**Which of the crystals that contain zinc has the wanted volume per atom**

There are 11 crystals that contain zinc to choose from. The target is a volume per atom of 10.8 Å³, with a tolerance of 0.5 Å³. The candidates are calculated one after another with PBE+U in VASP 6.6.1.

The mean atomic mass does not need to be calculated. The table lists it for every candidate.

```
candidate     structure  mean atomic mass (u)
Zn3CrTlO6           R3m                    50
V4Zn2O9              P1                    32
LaEu2Zn4Pd4        Immm                   103
MnZn4InO7      P6_3/mmc                    42
KZnCoF6            C2/m                    31
ZnCdO2             P3m1                    52
CsGdZnSe3          Cmcm                    99
GdZn12Be          Fm-3c                    68
Zn2Co3NiO8         R-3m                    35
Gd2Zn3Be3Sb3      P-62m                    82
Sm4EuZn3Be2      P4/mmm                    97
```

Earlier results for crystals that contain zinc show a trend. Those with a higher mean atomic mass mostly have a larger volume per atom. We use this to guide the choice. For the first run, I chose Gd2Zn3Be3Sb3. Its calculated volume per atom is 19.9 Å³. This is too high. The next choice is MnZn4InO7, which has a lower mean atomic mass of 42 u. Its result is 12.4 Å³. Following a linear estimate, the target should lie at a mean atomic mass of about 33 u. No remaining crystal is closer to this than V4Zn2O9, at 32 u. Its result is 10.7 Å³. The result lies within the tolerance. This crystal is the answer, found after three runs.